# Finding the biaxial strain in the (001) plane at which ZnS (zinc blende) reaches the wanted minimum direct gap

At which biaxial strain in the (001) plane does the minimum direct gap of ZnS (zinc blende) come to 1.77 eV, within 0.01 eV? We answer this with PBE calculations in VASP. At present, runs can be done only at -1.5, 0, +1.5 and +3 %.

At 0 %, the first run gives 2.02 eV. Too high. One point gives no direction, so the second run is at +1.5 %, giving 1.89 eV.

By a straight line through the last two points, the target lies near +2.9 %. At +3 %, the closest available, the result is 1.77 eV. This is close enough to the target, and the search ends after three runs.